At which biaxial strain in the (010) plane does the volume per atom of TaNbP2 (Cm) reach 15.664 Å³, within 0.020 Å³? This is determined by calculations with PBEsol in GPAW. No settings other than -0.8, 0, +0.8 and +1.6 % were considered in the calculations.

The search is started at 0 %, where 15.524 Å³ is obtained.
The next run used +1.6 %, which gave 15.816 Å³. This setting was chosen on the side indicated by physics, since stretching a crystal usually gives it more volume and the preceding value was too low.
A linear estimate through the last two results gives about +0.77 %. The closest available setting, +0.8 %, is used next and yields 15.671 Å³.
This value lies within the tolerance, so the search was concluded after three runs.